Progress on finding the pressure that gives LiAgH2O2 (Pm) the wanted density

For LiAgH2O2 (Pm) we set out to find the pressure at which its density reaches 4.01 g/cm³, within 0.06 g/cm³, by calculation with PBEsol in VASP. The set of settings we were able to run comprises 0, 4, 8, 12 and 16 GPa and nothing else.

A first run at 16 GPa yielded 5.21 g/cm³.

Since pressure raises the density, and the value found so far was too high, the search shifted to 12 GPa, where the result was 4.98 g/cm³.

That step was in the right direction but fell short, and going on to 8 GPa gave 4.74 g/cm³.

A straight line through the last two runs reaches the target at about −4.2 GPa. The nearest available setting is 0 GPa, and the run there gave 4.05 g/cm³.

That is close enough to the target of 4.01 g/cm³, and no further runs were needed.